For TiMoN2 (P-3m1), the biaxial strain in the (0001) plane is sought at which the mean nearest-neighbour distance equals 2.151 Å to within 0.001 Å. The runs were made in ABINIT 10.8.3 with PBE. For this question, results can be obtained at 0, +0.5, +1 and +1.5 % only.

A first run was made at 0 %, giving 2.146 Å. The value obtained so far is too low. Since stretching a crystal usually moves its atoms apart, the next run is made with +0.5 %, which gives 2.151 Å. The result lies within the tolerance of the target, and no further runs are made. In total, two runs were required.